The aim is the pressure at which Si5Ge (Imm2) has a change in volume per atom of -6.240 %, to within 0.300 %. Calculations use Tersoff in LAMMPS 22 Jul 2025. Only the settings 2, 4, 6 and 8 GPa are available for calculation, and no values in between can be run.

A first run at 8 GPa yields -7.034 %. The opening run, at the extreme setting, gave a value below the target. That leaves settings on a single side, and 4 GPa came next, with a result of -3.843 %. Since the target falls between the results at 4 GPa and 8 GPa, the next run is at 6 GPa, between them. It gives -5.505 %. Between the adjacent settings 6 GPa and 8 GPa the result crosses -6.240 %, but neither lands within the tolerance, so no available setting fits. The nearest result is -5.505 %, from 6 GPa. A straight line through both results meets the target at roughly 7.0 GPa.